## Matching a wanted formation energy among crystals of space group P3m1 that contain sulfur

Our goal is a crystal with a formation energy of −0.863 eV/atom, within 0.030 eV/atom, among 12 crystals of space group P3m1 that contain sulfur. With PBE+D3(BJ) in VASP 6.6.1, we calculate one candidate at a time until we find one. We can use the mean atomic mass, which is already known for all candidates, and which the table below lists.

```
candidate    mean atomic mass (u)
VW3Se3S5                     83.3
HfSnTe2S2                   102.8
Ti2Pt2Se7S                   89.2
In4TeSe2S                    97.1
In8Te4Se3S                  106.1
VMoTe3S                      93.6
Re4TeSe5S2                  111.0
TaMo3Se2S6                   68.3
NbBiSe2S2                    87.3
Re3WSe2S6                    91.1
Zr2Sn3Se5S5                  72.9
ReSeS                        99.1
```

We can guide the search with a trend seen in earlier results for crystals of space group P3m1 that contain sulfur: where the mean atomic mass is higher, the formation energy is mostly higher as well. Our first choice is NbBiSe2S2. Its formation energy is −0.436 eV/atom. Since we are above the target, the next candidate should have a lower mean atomic mass. We choose TaMo3Se2S6, whose mean atomic mass is 68.3 u, and get −0.954 eV/atom. A straight line through the last two results puts the target at a mean atomic mass of about 71.6 u. Nearest remaining: Zr2Sn3Se5S5 (72.9 u), which gives −0.874 eV/atom. This matches the target of −0.863 eV/atom, so the search stops after three runs.